Among 10 crystals of three elements, a crystal with a band gap of 5.9 eV within 0.2 eV is sought. The candidates are calculated one after another with HSEsol in VASP. The mean atomic mass is already known for each candidate and is listed in the following table.

```
candidate,mean atomic mass (u)
ZnSnAs2 (I-42d),83
YGaO3 (R3c),41
Hg2SeS (P-4m2),128
TiNiGe (half-Heusler),60
GaCuS2 (I-42d),49
AlGaO3 (R3c),29
LiGaS2 (I-42d),35
CsNa2Sb (Heusler),75
Sn2PbTe3 (P-3m1),138
CsNa2P (Heusler),52
```

Earlier results indicate that, within crystals of three elements, the band gap mostly falls as the mean atomic mass rises: those with a higher mean atomic mass have a smaller band gap. The search was directed on this basis. The search is begun with TiNiGe, giving 0.9 eV. The value is too low, and AlGaO3, having a lower mean atomic mass of 29 u, is therefore examined. It gives 6.0 eV. This crystal is therefore the one that was sought, and the search was concluded after two runs.